At what strain along [001] under uniaxial stress does InP (zinc blende) reach a volume per atom of 26.33 Å³, to within 0.02 Å³? I run PBE calculations in VASP to answer that. Keep in mind that the setup allows -3, -1.5, 0, +1.5 and +3 % and nothing else.

The first run, at +3 %, gives 26.70 Å³.

At this point the result is too high, and stretching a crystal usually gives it more volume. That points to 0 %, and the run there gives 26.45 Å³.

The linear estimate from the last two runs puts the target at about -1.4 %. At -1.5 %, the closest setting I can use, the value is 26.33 Å³.

It falls within the tolerance, which ends the search after three runs.